At which pressure does the minimum direct gap of MgGeO3 (R-3) reach 4.7 eV, within 0.1 eV? Calculations with LDA in Quantum ESPRESSO answer this. Runs could be performed at 0, 4, 8 and 12 GPa and at no other settings.

At 0 GPa, the first run yields 4.4 eV. With the first run placed at the extreme end of the range and its result too low, the search could only move in one direction. 4 GPa was therefore tried next, giving 4.5 eV. On a straight line through the two latest results, the target falls at about 12.0 GPa, and the run at 12 GPa, the nearest available setting, gives 4.9 eV. The last two runs, joined by a straight line, point to about 8.0 GPa. The closest available setting, 8 GPa, gives 4.7 eV. Since this is within the tolerance of the target value, the search was complete after four runs.